Screening crystals that contain silicon by minimum direct gap

This part of the data set looks for a crystal among 12 crystals that contain silicon whose minimum direct gap is 3.44 eV, to within 0.20 eV. Candidates are calculated one after the other with r2SCAN in VASP. The crystal structures used here had already been relaxed with PBE before these calculations were run. Each candidate's mean atomic mass was already known, and these values are collected below.

\begin{tabular}{lrr}
\hline
candidate & structure & mean atomic mass (u) \\
\hline
HfSi5C6 & Pm & 33 \\
Si2Ge3Sn & I-4m2 & 65 \\
SiGe2SnO8 & Pmmm & 35 \\
Sr2ZrSi2O8 & P4bm & 35 \\
Si8GeSn & R3m & 42 \\
GeSiC2 & I-42d & 31 \\
Si4GeC5 & R3m & 25 \\
ScNbSi2O8 & I-4m2 & 27 \\
SnSiO4 & Ima2 & 35 \\
Si7Ge & P-4m2 & 34 \\
Si2Ge & C2/m & 43 \\
ZrHfSi2O8 & P2 & 38 \\
\hline
\end{tabular}

In earlier results for crystals that contain silicon, a smaller minimum direct gap mostly appears together with a higher mean atomic mass, and the search used this relation to decide which candidates to calculate.

The search begins with SnSiO4, and the calculation gives 2.94 eV. The value falls short, so GeSiC2 is calculated next, as its mean atomic mass of 31 u is lower. This gives 1.86 eV. With GeSiC2, the result moved the wrong way despite the rule of thumb, so other factors besides the mean atomic mass play a part. The search is continued. Since the value lies below the target, the search moves to a lower mean atomic mass and takes Si4GeC5 (25 u), which yields 3.52 eV. That result matches the target of 3.44 eV, so this crystal is the one that was sought.